Problem: which of 11 crystals of three elements has a minimum direct gap of 3.0 eV within 0.1 eV? The minimum direct gap is calculated one candidate at a time with r2SCAN+SOC in VASP. Values of mean atomic mass, already known for all candidates, are as follows.

<table>
<tr><th>candidate</th><th>structure</th><th>mean atomic mass (u)</th></tr>
<tr><td>SiPbC2</td><td>P-4m2</td><td>64.8</td></tr>
<tr><td>KSbF6</td><td>Fm-3m</td><td>34.4</td></tr>
<tr><td>TiPtGe</td><td>half-Heusler</td><td>105.2</td></tr>
<tr><td>GaInO3</td><td>R32</td><td>46.5</td></tr>
<tr><td>BaTiO3</td><td>P4mm</td><td>46.6</td></tr>
<tr><td>BaSr3O4</td><td>Pm-3m</td><td>58.0</td></tr>
<tr><td>TiGeO3</td><td>P4mm</td><td>33.7</td></tr>
<tr><td>SiGeSn2</td><td>P-4m2</td><td>84.5</td></tr>
<tr><td>Sr3CdO4</td><td>Pm-3m</td><td>54.9</td></tr>
<tr><td>Sr3MgO4</td><td>Pm-3m</td><td>43.9</td></tr>
<tr><td>CaTiO3</td><td>P4mm</td><td>27.2</td></tr>
</table>

In earlier results for crystals of three elements, the minimum direct gap mostly falls as the mean atomic mass rises: a higher mean atomic mass goes with a smaller minimum direct gap. The candidates are chosen accordingly.

The first run, on BaSr3O4, yields 2.8 eV. The value is below the target, which calls for a lower mean atomic mass. Sr3CdO4, at 54.9 u, gives 1.1 eV. The result for Sr3CdO4 runs counter to the expected trend and moves away from the target, which shows that more than the mean atomic mass is involved. Further candidates are calculated. Since the value lies below the target, TiGeO3 is chosen for its lower mean atomic mass of 33.7 u. It yields 2.9 eV. With this result the crystal matches the target of 3.0 eV within the tolerance, and the search stops.